At which pressure does the lattice parameter a of ZrSnPb2O6 (I4/m) reach 5.5737 Å, to within 0.0090 Å? Calculations with PBEsol in VASP are used to find out. Only the settings 0, 4, 8 and 16 GPa are available for calculation.

Starting at 0 GPa, we obtain 5.7482 Å. As things stand the result is too high. We know that pressure usually shortens the lattice parameters, and this points towards 8 GPa. That setting gives 5.6515 Å. A linear estimate from the last two runs puts the target at roughly 14.4 GPa. We therefore run at 16 GPa, the closest available setting, and obtain 5.5701 Å. The result falls within the tolerance, so no further runs are needed. In all, three runs were made.

Taken together, the runs form the table below, arranged in the order in which they were made.

| pressure (GPa) | a (Å) |
|---|---|
| 0 | 5.7482 |
| 8 | 5.6515 |
| 16 | 5.5701 |